A bulk modulus of 33 GPa, to within 4 GPa, is sought among 9 crystals of space group R-3m that contain cadmium. One candidate at a time is calculated with MACE-MPA-0 in MACE.

The table below lists the candidates together with their formation energy, as obtained in earlier calculations.

```
candidate   formation energy (eV/atom)
CdPb6Se7                         -0.56
Mn2GaCdNi4                       -0.14
Ca8ZnCdO10                       -2.73
Mg2ZnCdO4                        -2.03
MgCd                             -0.06
Cd7Se5S2                         -0.49
Mg6CdS7                          -1.29
CdCN2                            -0.01
Al2CdSO3                         -2.03
```

Earlier results for crystals of space group R-3m that contain cadmium show that a higher formation energy mostly goes with a lower bulk modulus. This is used to guide the choice of candidates. The first crystal calculated is Cd7Se5S2, with a bulk modulus of 61 GPa. As the value lies above the target, MgCd is selected, having a higher formation energy of -0.06 eV/atom. It gives 35 GPa. This is the crystal that was sought, and the search ends after two runs.